In this section I try to find which of 12 crystals that contain gallium has a band gap of 0.848 eV to within 0.070 eV, calculating the band gap of one candidate after another with r2SCAN in GPAW. All calculations were done on structures that had previously been relaxed with PBE+D3(BJ). The following table gives the mean atomic mass of each candidate, which was known before the search.

```
candidate	structure	mean atomic mass (u)
Ga8SeS7	P3m1	54
Ga2PBr	R3m	63
Ga3InSe4	P3m1	80
Al3Ga5Te8	P3m1	91
Ga3InS4	P3m1	57
GaInS2	P6_3mc	62
GaInSe2	P3m1	86
Ga3InTe4	P3m1	104
GaSe	rock salt	74
Ga6TeSe3S2	P321	71
Ga4In4Se7S	P3m1	83
GaSbTe3	R3m	115
```

The choice of candidates was guided by earlier results for crystals that contain gallium, which show that those with a higher mean atomic mass mostly have a smaller band gap. I started with Ga2PBr, and its band gap comes out as 1.411 eV. Since the result is too high, I chose a crystal with a higher mean atomic mass next, namely Ga3InSe4 (80 u), and it gives 1.069 eV. From a linear estimate based on the last two results, the target lies at a mean atomic mass of about 91 u. I therefore chose Al3Ga5Te8, the nearest remaining candidate with 91 u, which gives 0.594 eV. A straight line through the last two results puts the target at a mean atomic mass of about 85 u. Of the remaining candidates, GaInSe2 comes closest with 86 u, and it gives 0.766 eV. A linear estimate from the last two results places the target near a mean atomic mass of 84 u. Among the candidates left, Ga4In4Se7S is closest at 83 u, and its result is 0.888 eV. This value is sufficiently close to the target, so this crystal is the one the search was aiming for.